This search fixes the biaxial strain in the (100) plane for which ZrTi2Pb3O9 (P4mm) reaches a volume per atom of 14.24 Å³, give or take 0.03 Å³. Calculations: SevenNet-0, SevenNet. We can run the calculations only at -1.2, 0, +1.2 and +2.4 %.

Starting point -1.2 %. Result: 14.02 Å³.
The current value is too low. Because stretching a crystal usually gives it more volume, the search continues with 0 % and gets 14.23 Å³.
Done after two runs: 0 % yields 14.23 Å³, close enough to 14.24 Å³.